Target: a mean nearest-neighbour distance of 1.652 Å for K2CaC2O6 (R-3m), within 0.001 Å. The biaxial strain in the (0001) plane is varied in r2SCAN runs with VASP. Calculations can be done at -3, -1.5, 0, +1.5 and +3 % and at no other settings.

First run at 0 %: 1.666 Å.

The value so far is too high. Since stretching a crystal usually moves its atoms apart, the next run uses -3 %, which gives 1.652 Å. That is close enough to the target of 1.652 Å, and the search stops after two runs.